Candidates: 13 crystals that contain silicon. Wanted: a minimum direct gap of 1.757 eV, allowing 0.200 eV. Each is calculated in turn with PBEsol in CP2K 2026.2. The crystal structures used here come from relaxations done with r2SCAN. The table gives the mean atomic mass of every candidate, already known before the search.

| candidate | structure | mean atomic mass (u) |
|---|---|---|
| Ti2SiGeO8 | I-4 | 27.0 |
| Sc3Si2N3O4 | I-4m2 | 24.8 |
| SiGe | P-3m1 | 50.4 |
| Ca2SiO4 | I4/mmm | 24.6 |
| Si2Ge3Sn | Cc | 65.5 |
| Si2GeN4 | R3m | 26.4 |
| HfSi3C4 | P3m1 | 38.8 |
| ZrSi2O6 | Immm | 27.0 |
| ZnCdSiGeO6 | R3 | 37.4 |
| SiO2 | Fd-3m | 20.0 |
| Hf2SiGeO8 | I-4 | 48.8 |
| ZnSiO3 | R-3 | 28.3 |
| ZrHf2SiO8 | Cmmm | 50.4 |

Past results for crystals that contain silicon: where the mean atomic mass is higher, the minimum direct gap is mostly smaller. Choosing candidates on that basis.

Began with Si2Ge3Sn and got 0.449 eV. Going to a lower mean atomic mass because the value is too low: SiGe, mean atomic mass 50.4 u, result 0.583 eV. The value is too low, so the next pick has a lower mean atomic mass. HfSi3C4, with 38.8 u, gives 1.299 eV. Linear estimate from the last two results: target near a mean atomic mass of 31.4 u. Closest remaining candidate is ZnSiO3 (28.3 u). Result: 4.040 eV. The last two results, joined by a straight line, meet the target at a mean atomic mass of about 37.0 u. Of the remaining crystals, ZnCdSiGeO6 (37.4 u) is closest. It gives 2.568 eV. Search closed without a match. Going by the results so far and the rule used to guide the search, the crystal sought should have a mean atomic mass between 37.4 u and 38.8 u, but none of the untried candidates falls in that range. Closest result: HfSi3C4, at 1.299 eV.